**Finding the strain along [010] under uniaxial stress at which Na4PtRuSb4 (C2/m) reaches a given volume per atom**

At which strain along [010] under uniaxial stress does the volume per atom of Na4PtRuSb4 (C2/m) reach 26.09 Å³, within 0.02 Å³? Calculations with MACE-MPA-0 in MACE answer this. No setting other than 0, +0.75, +1.5 and +2.25 % can be run.

Starting at 0 %, we obtain 25.78 Å³.

The value so far is too low. Since stretching a crystal usually gives it more volume, the next setting is +0.75 %, which gives 25.89 Å³.

A straight line through the last two runs reaches the target near +2.11 %. The nearest available setting, +2.25 %, gives 26.10 Å³.

The result is within tolerance, which ends the search after three runs.